# Search over number of layers for the band gap of ZrSe2 (CdI2 type)

For ZrSe2 (CdI2 type), the number of layers giving a band gap of 0.86 eV, within 0.01 eV, was sought. The runs used HSE06 in VASP. Structural relaxation had been done beforehand with PBE+D3(BJ). Runs were available for 1, 2, 3 and 5 layers, and only for these.

The first run, at 1 layer, gave 1.07 eV. Next came 2 layers, which gave 0.95 eV. It was chosen because the first run, made at an extreme setting, had given a value that was too high, leaving settings on one side only.

Moving in the same direction, the next run was at 3 layers, which gave 0.90 eV. Since the last step had not gone far enough, the search continued to 5 layers. The result was 0.85 eV. With this the target of 0.86 eV was met within the tolerance, and the search stopped.